Using PBEsol in VASP, we calculate the work function of 10 films with (10-10) faces that contain tin in sequence until one reaches 3.3 eV within 0.1 eV.

The candidates and their mean nearest-neighbour distance, as obtained in earlier calculations, are:

```json
[
  {"candidate": "IrSn(10-10)", "crystal structure": "NiAs type", "film": "10.4 Å", "mean nearest-neighbour distance (Å)": 2.64},
  {"candidate": "NaSnSb(10-10)", "crystal structure": "P6_3mc", "film": "14.9 Å", "mean nearest-neighbour distance (Å)": 2.97},
  {"candidate": "Cu2AuSn(10-10)", "crystal structure": "–", "film": "7 Å, Au at the surface", "mean nearest-neighbour distance (Å)": 2.52},
  {"candidate": "Al2NiCu2Sn(10-10)", "crystal structure": "–", "film": "7 Å, Sn at the surface", "mean nearest-neighbour distance (Å)": 2.47},
  {"candidate": "Rh7Sn2Pb5(10-10)", "crystal structure": "–", "film": "11 Å, Sn at the surface", "mean nearest-neighbour distance (Å)": 2.69},
  {"candidate": "Cd3Au3Ge2Sn4(10-10)", "crystal structure": "–", "film": "12 Å, Ge at the surface", "mean nearest-neighbour distance (Å)": 2.74},
  {"candidate": "CuSn(10-10)", "crystal structure": "–", "film": "7 Å, Sn at the surface", "mean nearest-neighbour distance (Å)": 2.55},
  {"candidate": "Ni3Sn(10-10)", "crystal structure": "P6_3/mmc", "film": "9.1 Å", "mean nearest-neighbour distance (Å)": 2.48},
  {"candidate": "CdAuSn2(10-10)", "crystal structure": "P-3m1", "film": "7.8 Å", "mean nearest-neighbour distance (Å)": 2.78},
  {"candidate": "Na2MgSn(10-10)", "crystal structure": "P6_3/mmc", "film": "13.0 Å", "mean nearest-neighbour distance (Å)": 3.02}
]
```

For films with (10-10) faces that contain tin, a smaller work function has mostly been found together with a larger mean nearest-neighbour distance, and the selection relies on this. Starting with Rh7Sn2Pb5(10-10), we obtain a work function of 4.3 eV. Too high: the next candidate needs a larger mean nearest-neighbour distance. Na2MgSn(10-10), at 3.02 Å, yields 3.3 eV. This crystal meets the target of 3.3 eV within the tolerance, so the search stops here.